The task is to find the biaxial strain in the (100) plane that gives SnSiO4 (C2) a band gap of 2.371 eV. The result may differ from the target by 0.010 eV. Each run uses PBE in VASP. The available settings are limited to -1.5, 0, +1.5 and +3 %.

The first setting tried is 0 %. The calculation gives 2.446 eV. The result is above the target. A single run gives no direction. So a second run follows at +1.5 %, and it gives 2.369 eV. The result falls inside the tolerance. The search is complete. If we interpolate between the runs, exactly 2.371 eV corresponds to about +1.46 %.